Among 10 crystals of two elements, we want one whose density is 7.363 g/cm³, within 0.500 g/cm³. The density comes from revPBE+D4 calculations in the unnamed code, one crystal at a time.

The table below lists the known mean atomic mass of each candidate.

```
candidate	structure	mean atomic mass (u)
KBr	rock salt	60
AlNi	CsCl type	43
PbSe	rock salt	143
HfO2	P2_1/c	70
NiO	rock salt	37
PbTe	rock salt	167
BaSi2	CdI2 type	64
PtMo	WC type	146
WC	rock salt	98
MoSe2	P6_3/mmc	85
```

Earlier results for crystals of two elements show a pattern. Those with a higher mean atomic mass mostly have a higher density. This guides our choice.

First we calculate PbTe. Its density is 8.195 g/cm³.

Too high. We move to a lower mean atomic mass and choose PbSe, whose mean atomic mass is 143 u. The result is 8.236 g/cm³.

The rule of thumb fails for PbSe. Its result moved away from the target. So the mean atomic mass alone does not decide it. We go on. To bring the value down, the search moved to a lower mean atomic mass: MoSe2, with 85 u, gave 7.266 g/cm³.

This value is close enough to 7.363 g/cm³. We have found our crystal.